## Finding the strain along [0001] under uniaxial stress that gives GaIn3O6 (R3) the desired band gap

Calculations with PBE in VASP were used to determine at which strain along [0001] under uniaxial stress the band gap of GaIn3O6 (R3) comes to 1.122 eV, within 0.006 eV. Runs are available at -2.4, -1.2, 0, +1.2 and +2.4 % and at no other settings, which means the setting in question can only be one of these.

At 0 %, the first value obtained is 1.135 eV.

As the result is too high and the direction of change is not yet known, the next run is placed at +1.2 %, which yields 1.103 eV.

The settings 0 % and +1.2 % sit next to each other and their results enclose 1.122 eV, but both fall outside the tolerance. Of the two, 0 % comes closest, at 1.135 eV. A straight line drawn between the results meets the target at roughly +0.5 %.